At which biaxial strain in the (110) plane does the volume per atom of FeSi (P2_13) come to 10.652 Å³, within a tolerance of 0.030 Å³? This is established through calculations with N12 using VASP. For this purpose, computations are limited to the values -4.5, -3, -1.5 and 0 %.

The starting point is 0 %, which gives 10.877 Å³.

The result so far is too high. The relation that stretching a crystal usually gives it more volume determines the side on which the search continues, and the calculation at -1.5 % yields 10.662 Å³. This agrees with the target within the tolerance, so no further calculation is required.